### Search over pressure for a target band gap of La2SO2 (P-3m1)

At which pressure does the band gap of La2SO2 (P-3m1) reach 4.435 eV, within 0.007 eV? Calculations with HSE06@PBE in GPAW 26.7.0 are used to find it. Geometries were taken from a prior relaxation with PBEsol. Calculations are limited to 0, 4, 8 and 16 GPa.

The first run, at 0 GPa, gives 4.282 eV. The value from the first run, taken at a range limit, is under the target. The search continues on the one open side with 8 GPa, which gives 4.381 eV.

A straight line through the last two runs reaches the target at about 12.4 GPa. The nearest available setting is 16 GPa, which gives 4.431 eV. This is within the tolerance, and the search ends after three runs.